For TiNiSi (Pnma), the biaxial strain in the (001) plane giving a volume per atom of 12.788 Å³ (within 0.030 Å³) is determined by a series of PBEsol runs in the unnamed code. Calculations are available for -2, -1, 0, +1 and +2 % only.

A first run at +2 % gives 13.136 Å³. So far the value is too high. +1 % is tried next, since stretching a crystal usually gives it more volume. It gives 12.964 Å³.

A linear estimate from the last two runs places the target at about 0.0 %, so the nearest available setting, 0 %, is used. It gives 12.795 Å³. This result lies within the tolerance, so no further runs are made.

The runs are summarised in the following table, in the order in which they were carried out.

| strain (%) | volume per atom (Å³) |
|---|---|
| 2 | 13.136 |
| 1 | 12.964 |
| 0 | 12.795 |